### The surface energy of films that contain silver and the choice of a crystal

Calculations with MACE-MPA-0+D3(BJ) in MACE 0.3.16, one candidate at a time, are to find which of 12 films that contain silver has a surface energy of 1.09 J/m² within 0.03 J/m².

For each candidate the mean nearest-neighbour distance is known from earlier calculations and appears in the following table.

\begin{tabular}{lrrr}
\hline
candidate & crystal structure & film & mean nearest-neighbour distance (Å) \\
\hline
Ag2O3(010) & Fdd2 & 9.6 Å & 2.017 \\
Ag2O(111) & Pn-3m & 10.9 Å & 2.078 \\
NaSc2AgO4(010) & C2/m & 8.0 Å & 2.075 \\
NaAgO(110) & I4/mmm & 13.2 Å & 2.161 \\
In2Ag3BiO6(010) & C2/m & 10.2 Å & 2.118 \\
InCdAgSe3(010) & Cm & 6.4 Å & 2.575 \\
CdAg2SiTe4(100) & I-42m & 15.7 Å & 2.620 \\
AgCl(001) & rock salt & 5.4 Å & 2.766 \\
AgBiS2(11-20) & R-3m & 4.0 Å & 2.541 \\
RhAgO2(10-10) & P6\_3/mmc & 7.9 Å & 2.037 \\
AgP2(001) & P2\_1/c & 3.6 Å & 2.249 \\
InAgS2(110) & I-42d & 8.2 Å & 2.459 \\
\hline
\end{tabular}

In films that contain silver, as earlier results show, the surface energy mostly falls as the mean nearest-neighbour distance rises, being lower where the mean nearest-neighbour distance is larger, and the choice follows this.

The calculation for NaAgO(110), taken first, yields 0.56 J/m².

This result is too low, so a crystal with a smaller mean nearest-neighbour distance is taken next: Ag2O3(010), with a mean nearest-neighbour distance of 2.017 Å. It gives 1.08 J/m².

This crystal matches the target, and the search ends here.